Finding the biaxial strain in the (0001) plane at which GaAlN2 (P3m1) reaches a target minimum direct gap

At which biaxial strain in the (0001) plane does the minimum direct gap of GaAlN2 (P3m1) reach 2.60 eV, within 0.02 eV? Calculations with vdW-DF2 in SIESTA should answer this. The structures come from an earlier relaxation with PBEsol. The available settings are -3, -1.5, 0, +1.5 and +3 %, and no others.

At 0 %, the result is 2.96 eV. That is too high. One run alone does not tell which way to go, so the next is at +3 %. It gives 2.60 eV. Close enough to the target of 2.60 eV. The search ends after two runs.